Using SIESTA 5.4.2 with PBE, the volume per atom is calculated for one of 11 crystals that contain molybdenum after another, until one comes within 0.30 Å³ of 14.45 Å³. The mean atomic mass of each candidate is already known and listed below.

| candidate | structure | mean atomic mass (u) |
|---|---|---|
| MoSb | WC type | 108.9 |
| Ti2Mo2C3 | R3m | 46.2 |
| Nb2WMo2 | I4/mmm | 112.3 |
| ReMoO6 | P4/nmm | 47.3 |
| NbMoN2 | Pmm2 | 54.2 |
| VMo2N3 | P-6m2 | 47.5 |
| TaMo3 | P4/mmm | 117.2 |
| Nb5MoN6 | Cmmm | 53.7 |
| MoN | P6_3mc | 55.0 |
| Ta2Co3Mo3 | Amm2 | 103.3 |
| W3Mo5N8 | Cm | 71.5 |

Among crystals that contain molybdenum, a higher mean atomic mass has mostly gone with a larger volume per atom in earlier results. That is a useful guide for picking the next candidate. The first candidate is Nb5MoN6, and its volume per atom comes out as 10.78 Å³. That is below the target. Next comes W3Mo5N8, with a higher mean atomic mass of 71.5 u, and it gives 10.23 Å³. W3Mo5N8 breaks the rule of thumb, moving away from the target. So the mean atomic mass is only a rough guide, and the search goes on from here. Since the result is below the target, a crystal with a higher mean atomic mass comes next. MoSb, at 108.9 u, gives 20.35 Å³. Since the result is above the target, a crystal with a lower mean atomic mass comes next. Ta2Co3Mo3, at 103.3 u, gives 14.60 Å³. That matches 14.45 Å³ within the tolerance, so this crystal is the one sought, found after four runs.